Finding the right minimum direct gap among crystals that contain phosphorus

The goal was to find, among 12 crystals that contain phosphorus, a crystal with a minimum direct gap of 0.5 eV, give or take 0.1 eV. Candidates were calculated one by one with PBE in GPAW. Before the search, the mean atomic mass was on hand for all candidates:

```
candidate,structure,mean atomic mass (u)
Al6AsP5,P-4m2,32.6
AlGa2As2P,I-4m2,57.9
BaSrPI,R3m,95.7
Y2In3BP6,Cm,59.9
Y4PClO4,C2/m,48.6
Al2Cu2SbPCl2,C2,50.6
NaPS3,C2/m,30.0
Ca3SbP,Pmm2,54.6
Al6As5P,P31m,47.3
Li3LaSbP,P3m1,52.1
Ga2AsP,R3m,61.3
P2Te3,Pnma,88.9
```

Earlier results for crystals that contain phosphorus showed that those with a higher mean atomic mass mostly had a smaller minimum direct gap, and this guided the choice.

The first candidate was Al6As5P, with a minimum direct gap of 1.8 eV. With the result too high, the next pick was P2Te3, whose mean atomic mass was higher at 88.9 u. It gave 0.5 eV. This was the crystal in question, since its value lay within the tolerance of the target.